### Finding the share of P replaced by N at which AlGa4P5 (Imm2) reaches a given lattice parameter b

The task is to determine the share of P replaced by N that brings the lattice parameter b of AlGa4P5 (Imm2) to 19.574 Å, allowing a deviation of 0.200 Å. Each run is a SevenNet-0 calculation in SevenNet 0.13.0. Consider only 0, 20, 60, 80 and 100 %, since runs at any other setting are not possible here.

At 80 %, the calculation yields 16.930 Å.

Too low. To learn which way to move, a second run follows at 100 %, giving 15.976 Å.

Drawing a straight line through the last two results puts the target near 25 %. The closest setting available is 20 %. It gives 18.807 Å.

We proceed further, to 0 %, because the previous step fell short. It gives 19.470 Å.

This meets the target of 19.574 Å within the tolerance. The search ends after four runs.